To find the strain along [100] under uniaxial stress that gives Ge4TeSe2S (Pm) a minimum direct gap of 0.715 eV (within 0.005 eV), we ran a series of rev-vdW-DF2 calculations in VASP. For this question, the choice is limited to -1.5, -0.75, 0, +0.75 and +1.5 %, since those are the only settings at which runs are possible.

Run 1 is at 0 % and yields 0.663 eV. Too low. One run is not enough to know which way to go, so the next run is at +0.75 %. It gives 0.693 eV. Fitting a straight line to the last two runs gives about +1.30 %. The nearest available setting, +1.5 %, yields 0.717 eV. This falls inside the tolerance, so no further runs are needed. In total the search took three runs.